Calculations with PBEsol in VASP are used to identify the share of Co replaced by Pt that brings the lattice parameter a of Co (fcc) to 3.494 Å, within 0.020 Å. Results can be obtained at 0, 12.5, 50, 87.5 and 100 %, and at no other settings.

A first calculation is carried out at 0 % and returns 3.462 Å.

At the limit of the range the value obtained was lower than required. The search therefore moves inward to 50 %, for which the calculation gives 3.724 Å.

As the target falls between the results for 0 % and 50 %, the next calculation is performed at 12.5 %, an intermediate setting. It returns 3.540 Å.

The settings 0 % and 12.5 % are adjacent among those available, and the target of 3.494 Å lies between their results, yet neither result falls within the tolerance. The closer of the two is 0 %, with 3.462 Å. Linear interpolation between the two results places the target at about 5 %.